Aim: among 10 crystals that contain tellurium, find one with a volume per atom of 36.20 Å³, within 0.70 Å³. Candidates are calculated one by one with PBE in VASP 6.6.1. Below, the mean atomic mass of each candidate, known in advance.

```
candidate     structure  mean atomic mass (u)
Sn3Te2           P4/nmm                 122.3
Bi4Te             Im-3m                 192.7
Si2Sb2Te          P-3m1                  85.5
OsTe               I4mm                 158.9
Be3TeSe2             P1                  52.1
Cd3Te        Cu3Au type                 116.2
Sn2TeO2            Cmmm                  79.4
BaTe              I-4m2                 132.5
Cd2Te      antifluorite                 117.5
SnTe               I4mm                 123.2
```

Among crystals that contain tellurium, those whose mean atomic mass is higher have mostly shown a larger volume per atom in earlier results. The search uses this as a guide.

The first candidate, Cd2Te, gives 32.17 Å³. Since the result falls short of the target, the next candidate is chosen with a higher mean atomic mass. This is SnTe, with a mean atomic mass of 123.2 u, and its calculation yields 33.41 Å³. To go up, the next choice is BaTe, whose mean atomic mass of 132.5 u is higher. It gives 51.02 Å³. Outcome: none. By the search rule and the results so far, the mean atomic mass should lie between 123.2 u and 132.5 u. No remaining candidate has a mean atomic mass in that interval. The nearest value came from SnTe (33.41 Å³).